## Finding a crystal with a chosen effective electron mass among crystals of space group I-4 that contain oxygen

This search goes through 9 crystals of space group I-4 that contain oxygen to find one with an effective electron mass of 0.390 mₑ within 0.060 mₑ. The calculations use PBE in CP2K 2026.2, one crystal at a time. These calculations start from structures that had previously been relaxed with r2SCAN.

The table below gives the band gap of the candidates, as obtained in earlier calculations.

```
candidate   band gap (eV)
Zn4SiGeO8           2.390
ZrHfNbAlO8          2.972
Hf2TaAlO8           3.529
SrMgZrSnO6          3.293
HfZn4SiO8           2.499
Zn4SiSnO8           1.864
YHf2TaO8            3.920
LuHf2TaO8           3.864
ScHf2TaO8           3.801
```

Since earlier results for crystals of space group I-4 that contain oxygen show that a larger band gap mostly goes with a larger effective electron mass, the band gap serves as a guide in this search.

For ScHf2TaO8, the first crystal calculated, the result is 1.753 mₑ. To bring the value down, we go to a smaller band gap. The candidate Zn4SiGeO8, at 2.390 eV, gives 0.297 mₑ. From a linear estimate through the last two results, the target lies near a band gap of 2.480 eV. The closest remaining candidate is HfZn4SiO8, at 2.499 eV, which gives 0.344 mₑ. It matches the target of 0.390 mₑ within the tolerance, and the search stops after three runs.